Search for a specific ionisation energy among films with (100) faces

Among 13 films with (100) faces, I looked for one with an ionisation energy of 4.158 eV (within 0.100 eV), calculating candidates one by one with r2SCAN in VASP 6.6.1. The crystal structures had been relaxed with PBEsol before these calculations. For each candidate, the band gap from earlier calculations is as follows.

```
candidate        crystal structure                    film  band gap (eV)
AlB2N3(100)                  I-4m2                   8.1 Å           1.80
Zn2GeSn2O8(100)               C2/m                  10.4 Å           2.42
BaPbH2Cl2(100)                   –  9 Å, Pb at the surface           2.57
YScInN3(100)                  C2/m                   9.8 Å           1.09
AlGaInN3(100)                 C2/m                  15.0 Å           0.23
ZrTiO4(100)                 Pmn2_1                   5.8 Å           4.60
Al4GaAs5(100)                  I-4                   9.0 Å           0.70
HfTiO4(100)                      –   8 Å, O at the surface           3.47
SrHfO3(100)                 I4/mcm                  11.4 Å           4.47
Al2In3P5(100)                I-4m2                   4.0 Å           1.99
Pb2SeS(100)                 P4/nmm                   8.6 Å           1.28
Si3C(100)                   Pmn2_1                   6.7 Å           0.21
Mg3TeSeS(100)                 Imm2                  10.7 Å           2.65
```

Earlier results for films with (100) faces show that those with a larger band gap mostly also have a higher ionisation energy, and this is used to guide the choice of candidates.

For the first candidate, Mg3TeSeS(100), the ionisation energy comes out as 5.734 eV.

That is too high, so the next candidate should have a smaller band gap: YScInN3(100), at 1.09 eV. It gave 3.322 eV.

Draw a straight line through the last two points. It reaches the target at a band gap of roughly 1.63 eV. AlB2N3(100), at 1.80 eV, is the closest match left. It gives 5.561 eV.

A linear estimate from the last two points places the target near a band gap of 1.36 eV. The closest remaining candidate is Pb2SeS(100), at 1.28 eV, which yielded 4.657 eV.

After four runs, the search has not found a suitable crystal. The results and the guiding rule place the wanted band gap between 1.09 eV and 1.28 eV, yet no candidate left to try lies in that interval. The nearest value came from Pb2SeS(100), with 4.657 eV.